This section searches 12 crystals of space group P-43m for a maximum zone-centre phonon frequency without LO shift of 173.85 cm⁻¹, with a tolerance of 20.00 cm⁻¹. Each candidate is calculated in turn with PBE using VASP 6.6.1. For each candidate, the bulk modulus is known from earlier calculations and is given below.

| candidate | bulk modulus (GPa) |
|---|---|
| In4Sb3P | 40.8 |
| B4P3N | 186.4 |
| Ga4AsP3 | 72.4 |
| Al4Sb3P | 55.8 |
| Y3BePS4 | 75.0 |
| GaIn3Sb4 | 38.4 |
| Sc3GaN4 | 142.2 |
| Si5Ge3 | 77.8 |
| Ga4Sb3P | 50.1 |
| Rb4SeS4 | 13.0 |
| Hg4Te3Se | 35.8 |
| Si4GeC3 | 152.5 |

For crystals of space group P-43m, earlier results indicate that the bulk modulus and the maximum zone-centre phonon frequency without LO shift mostly rise together: a higher bulk modulus tends to accompany a higher maximum zone-centre phonon frequency without LO shift. The choice of candidates follows this. Starting with Si4GeC3, the maximum zone-centre phonon frequency without LO shift is found to be 638.40 cm⁻¹. Because the result is too high, GaIn3Sb4 is calculated next. Its bulk modulus of 38.4 GPa is lower, and it yields 183.51 cm⁻¹. This is the crystal that was looked for, and the search ends.